Among 10 crystals that contain indium, one with a formation energy of -2.0077 eV/atom, within 0.0300 eV/atom, is sought. Calculations use PBE+D3 in SIESTA, one candidate per run.

Earlier calculations give the volume per atom for each candidate:

```
candidate	volume per atom (Å³)
AlGaIn2As4 (Cm)	26.258
Al2GaInSbAs5 (Cm)	26.084
GaInS2 (P-6m2)	24.477
In2Ag3BiO6 (C2/m)	16.445
In2AsP (R3m)	27.842
AlGaIn2O6 (R3)	10.971
GaIn4As2P3 (R3m)	26.470
InAgI4 (P2/m)	36.191
Ga3InSb3As (Amm2)	29.913
AlGaInN3 (Cm)	12.602
```

In earlier results for crystals that contain indium, the volume per atom and the formation energy mostly rise together. A candidate with a larger volume per atom is therefore expected to have a higher formation energy. First run: In2AsP, giving -0.2526 eV/atom. The result is above target. Next is AlGaIn2O6, with a smaller volume per atom of 10.971 Å³, giving -2.0195 eV/atom. This is close enough to -2.0077 eV/atom. The crystal sought has been found after two runs.